Search over biaxial strain in the (001) plane for a set mean nearest-neighbour distance of C (diamond)

Goal for C (diamond): find the biaxial strain in the (001) plane that gives a mean nearest-neighbour distance of 1.5576 Å, to within 0.0020 Å. Runs are done in Quantum ESPRESSO 7.5 at the PBE+D3(BJ) level. Runs can be done only at -2, -1, 0, +1 and +2 %.

At 0 % the result is 1.5405 Å. So far the value is too low. Known from physics: stretching a crystal usually moves its atoms apart. Next run uses +1 % and gives 1.5495 Å. Straight-line estimate: +1.9 %. The run at +2 %, nearest to it, yields 1.5587 Å. Close enough to 1.5576 Å. Stopped after three runs.

Each run from the steps above appears here in sequence.

| strain (%) | mean nearest-neighbour distance (Å) |
|---|---|
| 0 | 1.5405 |
| 1 | 1.5495 |
| 2 | 1.5587 |